### A crystal with the wanted formation energy among crystals that contain tungsten

The question was which of 14 crystals that contain tungsten has a formation energy of -0.906 eV/atom, within 0.030 eV/atom. I calculated the formation energy one candidate at a time with PBE+D3(BJ) in GPAW 26.7.0.

Here is the volume per atom for each candidate, taken from earlier calculations:

| candidate | structure | volume per atom (Å³) |
|---|---|---|
| WMoTe2S2 | Cm | 20.4 |
| WMoTe4 | Pm | 24.3 |
| VWSe4 | P-6m2 | 19.5 |
| ReW3Se8 | P-6m2 | 19.7 |
| ZrW3Se5S3 | P3m1 | 19.8 |
| WS3 | P-42_1m | 30.0 |
| WMo2SnSe8 | P-6m2 | 20.9 |
| ReWTe2Se2 | P-6m2 | 22.1 |
| TaNbW2Se6S2 | Pm | 19.9 |
| W4SeS7 | Pm | 17.7 |
| TaWMo2Se8 | Pmm2 | 20.0 |
| W3MoSe6S2 | P3m1 | 19.1 |
| WSnS4 | Cm | 20.0 |
| WSe3 | P4/ncc | 27.8 |

For crystals that contain tungsten, previous results suggest that the volume per atom and the formation energy mostly rise together. Candidates with a larger volume per atom should therefore have a higher formation energy, and I chose on that basis. First up was TaWMo2Se8, with a result of -0.680 eV/atom. To bring the value down, I chose W4SeS7, with a smaller volume per atom of 17.7 Å³, and it gave -0.913 eV/atom. Since this is within the tolerance, this crystal is the answer, found after two runs.